The strain along [001] under uniaxial stress at which the volume per atom of MgSiP2 (I-42d) comes to 21.05 Å³, within 0.01 Å³, is sought. Calculations were performed with MACE-MPA-0 in MACE. No settings other than -1.6, -0.8, 0, +0.8 and +1.6 % were considered in the calculations.

At 0 %, the first run yields 21.15 Å³. The next run used -0.8 %, which gave 21.10 Å³. This setting was chosen on the side indicated by physics, since stretching a crystal usually gives it more volume and the preceding value was too high. The last two runs, joined by a straight line, place the target at about -1.60 %. At -1.6 %, the nearest setting available, 21.05 Å³ is obtained. This value lies within the tolerance, so the search was concluded after three runs.